The question was at which share of Al replaced by In the formation energy of Al3BSb2As2 (Amm2) came to 0.037 eV/atom, within 0.007 eV/atom. This was answered by r2SCAN calculations in VASP. We could run the calculations at 0, 33.3, 66.7 and 100 %, and at no other settings.

The series began at 0 %, with a result of −0.115 eV/atom.

The first run had used a setting at one end of the range, and its result was too low. Only settings on one side were left, so 33.3 % came next. It gave −0.048 eV/atom.

A straight line through the last two runs reached the target at about 76 %. The nearest available setting was 66.7 %, which gave −0.018 eV/atom.

Still short of the target after a step in the right direction, so the setting was moved on to 100 %. Result: 0.033 eV/atom.

Target reached at 100 % with 0.033 eV/atom, after four runs.